Target band gap: a search across crystals with the wurtzite structure

This section describes how I searched 11 crystals with the wurtzite structure for a band gap of 0.6 eV (within 0.1 eV), computing the band gap for each candidate in turn with PW91 in GPAW 26.7.0. For all candidates, the mean atomic mass is known beforehand. The values are listed below.

```
candidate	mean atomic mass (u)
SiGe	50.36
AlSb	74.37
CdTe	120.00
AlAs	50.95
AlN	20.49
AlP	28.98
HgO	108.29
MgS	28.18
ZnTe	96.49
PtSi	111.58
HgTe	164.09
```

I picked the next candidate using a trend seen in earlier results for crystals with the wurtzite structure, where those with a higher mean atomic mass mostly have a smaller band gap.

The band gap of HgTe, the first candidate, is 0.0 eV.

The value is below the target. Moving to a lower mean atomic mass, I calculated CdTe, whose mean atomic mass is 120.00 u, and found 0.6 eV.

This crystal is therefore the one I was looking for.